Which of these 9 crystals of space group Cmc2_1 has a minimum direct gap of 6.6 eV, to within 0.2 eV? To find out, we calculate the minimum direct gap for one candidate at a time, using r2SCAN+D3(BJ) in GPAW 26.7.0. The following table gives the mean atomic mass of each candidate. These values are known before the search begins.

```
candidate  mean atomic mass (u)
HgBr2                       120
HgCl2                        90
HBr                          40
HgI2                        151
GaInS3                       56
AlHO2                        15
H2O                           6
ScHO2                        19
HCl                          18
```

Earlier calculations on crystals of space group Cmc2_1 show a trend that guides our choice: crystals of this kind with a higher mean atomic mass mostly have a smaller minimum direct gap.

To begin, we calculate GaInS3 and obtain a minimum direct gap of 2.4 eV.

Too low. So the next pick has a lower mean atomic mass. H2O, with 6 u, gives 6.4 eV.

The result for H2O, 6.4 eV, meets the target of 6.6 eV. The search is finished after two runs.